**Finding the biaxial strain in the (100) plane that gives Li2SiO3 (Cmc2_1) the wanted band gap**

The band gap of Li2SiO3 (Cmc2_1) should come to 5.47 eV, within 0.01 eV. I searched for the biaxial strain in the (100) plane that does this, using LDA in SIESTA 5.4.2. Keep in mind that the settings are limited to -2.4, -1.6, -0.8 and 0 %.

First I tried −2.4 %. The result was 5.55 eV. My first run was at an end of the range. The value came out too high. That leaves settings on one side only, so I moved to −1.6 %. It gives 5.51 eV. A straight line through the last two runs reaches the target at about −0.80 %. The nearest available setting is −0.8 %. It gave 5.47 eV. So −0.8 % does it, with 5.47 eV. In total I needed three runs.

Here are all the runs, in the order I made them.

| strain (%) | band gap (eV) |
|---|---|
| −2.4 | 5.55 |
| −1.6 | 5.51 |
| −0.8 | 5.47 |